The task is to find which of 9 crystals of space group P1 that contain selenium comes to a Debye temperature of 230.42 K, allowing 3.00 K. The candidates are calculated with MACE-MPA-0 in MACE, one at a time.

For every candidate, the mean atomic mass is already available, as shown below.

```
candidate      mean atomic mass (u)
MgZnCd2Te2Se2                  91.0
La8Se7SO4                      88.0
HfV3Se8                        80.3
HfSnSe2S2                      86.5
MgZnCd2Te3Se                   97.0
Li2HgSiTeSe3                   75.9
PdPt3Te7Se                    138.7
Zn3Be3Te4Se2                   74.3
GaBiSb2Se6                     99.6
```

For crystals of space group P1 that contain selenium, previous calculations suggest that a higher mean atomic mass usually goes together with a smaller value of the Debye temperature. The search made use of this trend.

The first candidate is HfSnSe2S2, and its Debye temperature comes out as 199.89 K.

The value is too low. The next choice is therefore Zn3Be3Te4Se2, which has a lower mean atomic mass of 74.3 u, and its result is 275.62 K.

A straight line through the two latest results points to a mean atomic mass near 81.6 u. The remaining candidate closest to this is HfV3Se8 (80.3 u). The calculation yields 231.00 K.

This result is close enough to the target of 230.42 K, so the search ends with this crystal after three runs.